## Biaxial strain in the (001) plane required for a target volume per atom in ZrNbPb2O6 (Fm-3m)

The aim was a volume per atom of 14.277 Å³ for ZrNbPb2O6 (Fm-3m), with a tolerance of 0.020 Å³, reached by varying the biaxial strain in the (001) plane. All runs were done in UPET at the PET-MAD-S 1.6 level. Runs were available for 0, +0.8, +1.6 and +2.4 %, and only for these.

A first run was made at 0 %. It gave 13.802 Å³. The result up to this point was too low, and stretching a crystal usually gives it more volume. The search accordingly moved to +0.8 %, where the value was 13.962 Å³. The straight line through the last two points crossed the target at about +2.37 %. At +2.4 %, the nearest setting, the result was 14.284 Å³. This lay close enough to 14.277 Å³, and the search was ended after three runs.

All runs are collected in the table below, in the sequence in which they were performed.

```
strain (%)	volume per atom (Å³)
0	13.802
0.8	13.962
2.4	14.284
```